I wanted to find the biaxial strain in the (001) plane at which the volume per atom of Ta2Cd2O7 (Fd-3m) reaches 12.30 Å³, within 0.05 Å³, using PBEsol calculations in VASP. In this setup, runs are possible only at -3, -1.5, 0, +1.5 and +3 %.

The first run, at +3 %, gave 13.21 Å³. The last value was too high. Because stretching a crystal usually gives it more volume, I chose +1.5 % for the next run, and it gave 12.98 Å³. From a straight line through the last two runs I expected the target near -2.9 %. The run at -3 %, the nearest setting, gave 12.31 Å³. The result lies within the tolerance of the target, so no further runs are needed.